The target is a band gap of 3.80 eV within 0.10 eV. Candidates are 12 crystals of space group Pmma, calculated successively with HSE06 in VASP. Structures were relaxed beforehand with PBEsol.

Already known for all candidates is the mean atomic mass, shown below.

\begin{tabular}{lr}
\hline
candidate & mean atomic mass (u) \\
\hline
CsAuTe & 152.49 \\
KNaLi2Te2 & 55.19 \\
Na2Mg2SbAs & 48.55 \\
TiGeO4 & 30.75 \\
ZrTiO4 & 33.85 \\
Te & 127.60 \\
HfTiO4 & 48.39 \\
ScInN2 & 46.95 \\
Sr6GeSnO2 & 74.91 \\
RbAuTe & 136.68 \\
BaSrTi2O6 & 41.67 \\
Pb2TeSe & 155.24 \\
\hline
\end{tabular}

Earlier results for crystals of space group Pmma show that a higher mean atomic mass mostly goes with a smaller band gap, which guides the choice.

The first candidate, ZrTiO4, gives 3.50 eV. This is too low, so a crystal with a lower mean atomic mass follows: TiGeO4 (30.75 u), giving 3.79 eV. This crystal is the one sought, and the search ends.